# Search among copper-doped crystals that contain manganese for a target change in volume per atom

Among 8 copper-doped crystals that contain manganese, a crystal with a change in volume per atom of -0.70 %, within 0.10 %, is sought. Each change in volume per atom comes from an r2SCAN calculation in VASP 6.6.1, done one candidate after another.

Each candidate's distance to the site's neighbours, known from earlier calculations, is given in the following table.

\begin{tabular}{lrrr}
\hline
candidate & crystal structure & defect & mean distance to neighbours (Å) \\
\hline
MgMn & CsCl type & Cu-doped, cell of 32 atoms & 2.7513 \\
KMnF3 & cubic perovskite & Cu-doped, cell of 40 atoms & 2.0863 \\
MnGaCo2 & Heusler & Cu-doped, cell of 32 atoms & 2.4169 \\
CsMnF3 & cubic perovskite & Cu-doped, cell of 30 atoms & 2.1587 \\
MnPd & CsCl type & Cu-doped, cell of 32 atoms & 2.6550 \\
MnCo & CsCl type & Cu-doped, cell of 32 atoms & 2.5241 \\
MnAl2O4 & spinel & Cu-doped, cell of 28 atoms & 1.9805 \\
MnB2 & P6/mmm & Cu-doped, cell of 24 atoms & 2.3173 \\
\hline
\end{tabular}

Guiding the choice here is a trend from earlier results for copper-doped crystals that contain manganese, in which a larger distance to the site's neighbours mostly comes with a larger change in volume per atom.

The search begins with Cu-doped MnPd, which gives -0.83 %.

Cu-doped MgMn follows, as its distance to the site's neighbours of 2.7513 Å is larger and the last result was too low. The result is -0.70 %.

This is within the tolerance of the target, so this crystal is the one sought.